A screen of crystals of three elements for a target band gap

Among 12 crystals of three elements, one with a band gap of 1.304 eV is sought. The tolerance is 0.100 eV. Calculations run one by one with VASP and G0W0@PBEsol. The structures used here come from an earlier relaxation with r2SCAN+rVV10.

The table gives the known mean atomic mass for every candidate.

```
candidate  structure  mean atomic mass (u)
InGeTe3        P-31m                114.05
Pb2TeSe       Pmn2_1                155.24
HfSnO3           R-3                 69.04
Ge4Se3S           Pm                 69.94
Sn4Se3S           Pm                 92.98
WMo3Se8         Pmm2                 91.95
Ge4TeSe3      P2_1/m                 81.88
AlBN2           Pmm2                 16.45
GeSnSe2       Pmn2_1                 87.32
W2MoO6          P3m1                 62.18
Ge2OF2          C2/m                 39.85
SnPbTe2         Amm2                145.28
```

For crystals of three elements, the mean atomic mass and the band gap tend to move in opposite directions. A higher mean atomic mass usually means a smaller band gap. The search uses this pattern.

The calculation for Ge4TeSe3 comes first. Its band gap is 0.913 eV. The value is too low. The search moves to a lower mean atomic mass. For Ge4Se3S, with 69.94 u, the result is 1.262 eV. This result meets the target of 1.304 eV. The search ends with this crystal.